A density of 2.6 g/cm³, with a tolerance of 0.2 g/cm³, is to be found among 17 crystals of space group P3m1. Each candidate is calculated separately with r2SCAN+rVV10 in VASP. Values of mean atomic mass are known in advance for all candidates and are shown below.

\begin{tabular}{lr}
\hline
candidate & mean atomic mass (u) \\
\hline
IrTeO & 111.9 \\
HfPtTe2Se2 & 131.1 \\
SiGe3Pb2 & 110.1 \\
Si4Ge5Pb2C & 75.2 \\
Ag2PbBiI & 151.8 \\
CdGeSe & 88.0 \\
ZnGeSe & 72.3 \\
ScAlInN3 & 38.1 \\
Si3C & 24.1 \\
ReWSeS3 & 90.9 \\
Ga3B3AsN5 & 32.2 \\
SbTeI & 125.4 \\
HgGeSe & 117.4 \\
MgCdSeS & 61.9 \\
Al2GaAsP2 & 43.4 \\
InGe2SbS5 & 60.2 \\
ScGe2SbTe5 & 105.6 \\
\hline
\end{tabular}

Previous results on crystals of space group P3m1 were used as a guide. For these, a higher mean atomic mass has mostly been accompanied by a higher density.

Starting with MgCdSeS, a value of 4.0 g/cm³ is found. This is too high, so a crystal with a lower mean atomic mass is taken next: ScAlInN3, with a mean atomic mass of 38.1 u. It gives 5.9 g/cm³. Contrary to the rule of thumb, ScAlInN3 moved the result away from the target. Mean atomic mass alone does not decide the outcome, and the search goes on. As the result is above the target, Si3C was chosen next for its lower mean atomic mass (24.1 u). This gives 2.7 g/cm³. This crystal is thus the one that was sought, found after three runs.